### Screening crystals of space group P4_2/mmc by density of states near the Fermi level

One of 9 crystals of space group P4_2/mmc is to be found whose density of states near the Fermi level is 0.52 states/eV per atom, to within 0.01 states/eV per atom. PBE calculations in VASP treat one candidate at a time.

From earlier calculations, the candidates have the following volumes per atom:

| candidate | volume per atom (Å³) |
|---|---|
| ZrH | 13.1 |
| LiPbN | 17.3 |
| MoH | 9.5 |
| GeH | 12.2 |
| CuO | 11.2 |
| CuSe | 21.7 |
| MnO | 11.6 |
| TiH | 10.0 |
| CuS | 18.4 |

Earlier results for crystals of space group P4_2/mmc show that those with a larger volume per atom mostly have a lower density of states near the Fermi level. This guides the choice.

First candidate: CuO, with 0.55 states/eV per atom. To lower the result, the next crystal has a larger volume per atom: GeH, 12.2 Å³, giving 0.30 states/eV per atom. Linear estimate from the last two results: volume per atom about 11.3 Å³. The nearest remaining candidate, MnO at 11.6 Å³, gives 0.52 states/eV per atom. With this result the target 0.52 states/eV per atom is met, and this crystal is the answer.